# Searching crystals that contain aluminium for a wanted minimum direct gap

We look for a crystal with a minimum direct gap of 0.9 eV, within 0.1 eV. There are 11 crystals that contain aluminium to choose from. Each candidate is calculated on its own, with r2SCAN in VASP 6.6.1. Before these calculations, the structures were relaxed with a different method, PBEsol.

The table below lists the known mean atomic mass of each candidate.

| candidate | structure | mean atomic mass (u) |
|---|---|---|
| AlGaInN3 | C2/m | 42.26 |
| YScAlN3 | P3m1 | 33.81 |
| YAl3N4 | Cm | 28.23 |
| Al3In2Sb3As2 | Cm | 82.57 |
| AlN | zinc blende | 20.49 |
| ScAl2InO6 | P2_1/c | 30.97 |
| La2ScAlO6 | P4/mmm | 44.58 |
| AlGa4As3P2 | R3m | 59.26 |
| Al2AsP | P-4m2 | 39.96 |
| Al3GaS6 | Cm | 34.30 |
| Al5GaN6 | P3m1 | 24.06 |

Which candidate comes next? For crystals that contain aluminium, earlier results help. A higher mean atomic mass there mostly means a smaller minimum direct gap.

We start with YAl3N4. Its minimum direct gap comes out as 3.6 eV. The value is above the target. So the next crystal should have a higher mean atomic mass. Al3In2Sb3As2 has 82.57 u, and it gives 0.9 eV. So this crystal is the one we wanted. We stop.